Which of 9 sheets that contain lead has a density of states near the Fermi level of 0.518 states/eV per atom, within 0.020 states/eV per atom? We calculate the density of states near the Fermi level with PBE in VASP 6.6.1, one candidate at a time. We start from the mean nearest-neighbour distance of each candidate, which earlier calculations provide. The values are collected below.

| candidate | mean nearest-neighbour distance (Å) |
|---|---|
| Ga2GePbI2 | 2.9044 |
| SiSnPbC | 2.2136 |
| GePbTeC | 2.2885 |
| PbTeS | 2.9207 |
| TaPbPCl | 2.5609 |
| HfPbTe2Se2 | 2.7652 |
| CuPbO2 | 2.0615 |
| In2GePbI2 | 3.0403 |
| Fe2GePbI2 | 2.6702 |

We pick candidates with one trend in mind. In earlier results for sheets that contain lead, a larger mean nearest-neighbour distance mostly came with a higher density of states near the Fermi level. We start with TaPbPCl. Its density of states near the Fermi level is 0.314 states/eV per atom. The value is too low, so we choose Ga2GePbI2, which has a larger mean nearest-neighbour distance of 2.9044 Å. The calculation gives 0.533 states/eV per atom. We are within the tolerance now, so the search stops here with this crystal after two runs.